The aim is to identify, among 8 crystals of space group P2, one with a minimum direct gap of 1.028 eV within 0.070 eV. The candidates are calculated one after the other with r2SCAN in the unnamed plane-wave code. Prior to these calculations, the structures had been relaxed with PBEsol. The mean atomic mass of each candidate is already known and is listed in the table below.

```
candidate	mean atomic mass (u)
Zn2TeSe	84.33
Na6WPbO8	41.06
Na6WGeO8	32.65
Na6WSiO8	29.87
Na6WSnO8	35.53
TiSi3Sn2O12	31.20
HfSiSnO6	46.81
SnSiO4	35.13
```

In earlier results for crystals of space group P2, the minimum direct gap mostly falls as the mean atomic mass rises, a higher mean atomic mass going with a smaller minimum direct gap. This trend guides the selection.

1. The calculation is first performed for SnSiO4, yielding a minimum direct gap of 2.838 eV.
2. This result is too high, so a crystal with a higher mean atomic mass is taken next: Zn2TeSe, with a mean atomic mass of 84.33 u. It gives 1.059 eV.

The target of 1.028 eV is met within the tolerance, and the search among the crystals ends here.